This section determines, by PET-MAD-S 1.6 calculations in UPET 0.3.1, the biaxial strain in the (001) plane that brings the density of NbCr2Si6 (C222) to 5.365 g/cm³ within 0.020 g/cm³. The set of permitted settings is restricted to -2, -1, 0, +1 and +2 %.

The search begins at −2 %, where the value obtained is 5.483 g/cm³.

The setting 0 % is chosen next, since the value so far is too high and stretching a crystal usually lowers its density. The calculation at 0 % gives 5.328 g/cm³.

The target lies between the results at −2 % and 0 %, so the next run is at −1 %, between the two. It gives 5.405 g/cm³.

Between the neighbouring settings −1 % and 0 % the result passes 5.365 g/cm³, yet both results lie outside the tolerance. The best available setting is 0 %, giving 5.328 g/cm³. A linear estimate puts the target at roughly −0.5 %.